Which strain along [100] under uniaxial stress puts the volume per atom of VNiPt (Imm2) at 13.06 Å³, within 0.01 Å³? Calculations with PBE in CP2K 2026.2 settle it. Runs are only available at -2, -1, 0, +1 and +2 %.

At +1 % the result is 13.23 Å³.

Stretching a crystal usually gives it more volume. With the current value too high, that points to 0 %, and the run there gives 13.18 Å³.

A linear estimate from the last two runs points to about −2.4 %, so I ran the nearest setting, −2 %: 13.06 Å³.

That is close enough, so the search stops after three runs.

The table lists every run from above in the order it was made.

```
strain (%),volume per atom (Å³)
1,13.23
0,13.18
-2,13.06
```